Identification of a crystal with a target density among crystals that contain molybdenum

Among 13 crystals that contain molybdenum, the one with a density of 4.768 g/cm³, within 0.300 g/cm³, was sought. The density was calculated for one candidate at a time at the PBEsol level with Quantum ESPRESSO 7.5. The mean atomic mass of each candidate, which is already known, is listed in the following table.

| candidate | mean atomic mass (u) |
|---|---|
| MoSi2C3 (P3m1) | 31.4 |
| HfTaMoC3 (P3m1) | 81.9 |
| SrMoO4 (I4_1/a) | 41.3 |
| VMoN2 (P3m1) | 43.7 |
| NbAlMo2 (P4/mmm) | 77.9 |
| Ti3MoCN (Imm2) | 44.3 |
| Sr2TiMoO6 (I4/m) | 41.5 |
| CrMo5N6 (C2/m) | 51.3 |
| WMoSi2C4 (P3m1) | 48.0 |
| TaMo3 (Fm-3m) | 117.2 |
| Mo2AsC (Pmm2) | 69.7 |
| MoP (NiAs type) | 63.5 |
| Nb2Mo2CO3 (P3m1) | 54.7 |

Earlier results for crystals that contain molybdenum show that those with a higher mean atomic mass mostly have a higher density. This trend was used to guide the choice of candidates.

The calculation for Ti3MoCN, chosen as the first candidate, yielded 5.870 g/cm³. A crystal with a lower mean atomic mass was required, since the result was too high. For MoSi2C3, with 31.4 u, the calculation yielded 4.708 g/cm³. This crystal matches the target of 4.768 g/cm³ within the tolerance and was accordingly taken as the result of the search.